For CdSnO3 (C2/m), we look for the biaxial strain in the (001) plane at which the strain normal to the plane comes to 3.5 %, allowing 0.3 % either way. We use LDA in VASP for each calculation. We can only run the calculations at the following settings: -2, -1, +1 and +2 %. Values in between are not available.

We start at +1 % and get -1.3 %. The value so far is too low. Since a crystal that is stretched in a plane usually gets thinner across it, the next run uses -2 %, and it gives 3.3 %. That is close enough to the target of 3.5 %, so the search stops here after two runs.